**The pressure at which BaMoO3 (cubic perovskite) reaches a target minimum optical phonon frequency**

The aim here is to find the pressure that gives BaMoO3 (cubic perovskite) a minimum optical phonon frequency of 147.8 cm⁻¹ within 0.5 cm⁻¹. All calculations were done with PBEsol in VASP. Only 0, 2, 4 and 6 GPa can be used as settings.

Starting at 0 GPa, I obtain 138.7 cm⁻¹. The value from the first run, taken at an end of the range, was too low. The settings left to try all lie on the same side of it. Of these, 2 GPa is next, with a result of 141.9 cm⁻¹. A linear estimate from the last two points gives about 5.7 GPa, so I chose the nearest available setting, 6 GPa. This yields 147.9 cm⁻¹. The value is within the tolerance, so the search was complete after three runs.